At which biaxial strain in the (001) plane does the volume per atom of Si2GeSnO8 (P1) reach 15.1 Å³, within 0.1 Å³? We answer this with PBEsol calculations in VASP 6.6.1. The calculations can be run at -2.4, -1.2, 0, +1.2 and +2.4 % and at no other settings.

The search begins at 0 %, with a result of 15.4 Å³.

The current result is too high, and stretching a crystal usually gives it more volume. The search therefore moves to -2.4 % and obtains 14.8 Å³.

From a linear estimate the target lies at about -1.2 %. Running at the nearest setting, -1.2 %, yields 15.1 Å³.

This meets the target of 15.1 Å³ within tolerance, and the search ends after three runs in total.